This section searches 10 crystals that contain antimony for one with a mean nearest-neighbour distance of 2.8577 Å. A deviation of 0.0200 Å is allowed. Each candidate is calculated separately with MACE-MPA-0 in MACE 0.3.16. For all candidates, the mean atomic mass is already available. The following table lists it.

\begin{tabular}{lrr}
\hline
candidate & structure & mean atomic mass (u) \\
\hline
SrCd2SbP & P3m1 & 93.0 \\
Sn2Sb2Te3S2 & Cm & 103.1 \\
Ga3Sb3As4P2 & Cm & 78.0 \\
LiSbTe2 & R-3m & 96.0 \\
Ga2InSb3 & R3 & 103.3 \\
RbSb2 & C2/m & 109.7 \\
Al2Ga2InSb5 & R3m & 91.7 \\
PdSb & rock salt & 114.1 \\
AgSb3 & Cu3Au type & 118.3 \\
Rb5AuSb2 & R-3m & 108.5 \\
\hline
\end{tabular}

Among crystals that contain antimony, a higher mean atomic mass mostly goes with a larger mean nearest-neighbour distance. This is known from earlier results. It helps us choose the next candidate. First, Ga3Sb3As4P2 is calculated. The result is 2.5102 Å. This result is too low. So the next candidate should have a higher mean atomic mass. I chose SrCd2SbP, with a mean atomic mass of 93.0 u. It gives 2.8604 Å. This crystal meets the target. No further candidates need to be checked.